At which thickness of a film with (10-10) faces does the minimum direct gap of Zn2SeS (P6_3mc) come to 1.501 eV, within 0.010 eV? We answer this with PBEsol calculations in VASP. Calculations are only available at the following settings: 6.7, 10.1, 13.4 and 16.8 Å.

We start at 6.7 Å, which gives 1.744 eV. A first run at the outermost setting gave a value that was too high. The only way to go from there is toward the other end, so we tried 13.4 Å next and got 1.532 eV.

The last step helped but did not go far enough, so we move on to 16.8 Å. The result there is 1.499 eV. That falls within the tolerance, which finishes the search after three runs.